Calculations with RPBE+D4 (unnamed code) were used to establish which biaxial strain in the (001) plane brings the density of Ga3AlAs4 (P-43m) to 4.93 g/cm³, with a tolerance of 0.01 g/cm³. Only the settings -1.2, 0, +1.2 and +2.4 % were accessible in the calculations.

The search begins at 0 %, where the result is 4.99 g/cm³.

Because stretching a crystal usually lowers its density, a result that is too high points to +2.4 % as the next setting. That run gives 4.88 g/cm³.

A straight line through the last two runs reaches the target at about +1.3 %. The nearest available setting is +1.2 %, which gives 4.93 g/cm³.

With this value inside the tolerance, the search is complete.